# Which of the crystals that contain boron has the wanted minimum direct gap

Among 10 crystals that contain boron, we looked for one with a minimum direct gap of 6.043 eV, within 0.200 eV. The minimum direct gap was calculated with G0W0@PBE in VASP 6.6.1, candidate by candidate. A prior relaxation with rev-vdW-DF2 supplied the crystal structures. The table below lists the known mean atomic mass of each candidate.

```json
[
  {"candidate": "AlB3PN3", "structure": "Imm2", "mean atomic mass (u)": 16.55},
  {"candidate": "B3PN2", "structure": "Cm", "mean atomic mass (u)": 15.24},
  {"candidate": "B3SbN2", "structure": "P31m", "mean atomic mass (u)": 30.37},
  {"candidate": "BN", "structure": "P6_3/mmc", "mean atomic mass (u)": 12.41},
  {"candidate": "AlBN2", "structure": "Pm", "mean atomic mass (u)": 16.45},
  {"candidate": "B2SbN3", "structure": "P6_3/mcm", "mean atomic mass (u)": 30.90},
  {"candidate": "MgB2H8", "structure": "P-3m1", "mean atomic mass (u)": 4.91},
  {"candidate": "AlB2N3", "structure": "Cm", "mean atomic mass (u)": 15.10},
  {"candidate": "GaB3As2N2", "structure": "Pmm2", "mean atomic mass (u)": 35.00},
  {"candidate": "AlBN2", "structure": "Pmma", "mean atomic mass (u)": 16.45}
]
```

Among crystals that contain boron, a higher mean atomic mass had mostly gone with a smaller minimum direct gap in earlier results. We used this to choose. AlBN2 (Pm) was calculated first. The minimum direct gap was 4.570 eV. That was too low. So a crystal with a lower mean atomic mass came next: MgB2H8, with 4.91 u. It gave 7.745 eV. A straight line through the last two results put the target at a mean atomic mass of about 11.10 u. Of the crystals left, BN (P6_3/mmc) came nearest, with 12.41 u. It gave 5.110 eV. The search ended without a match. The results so far and the search rule put the wanted mean atomic mass between 4.91 u and 12.41 u. No untried candidate lay in that range. The closest result was that of BN (P6_3/mmc), at 5.110 eV.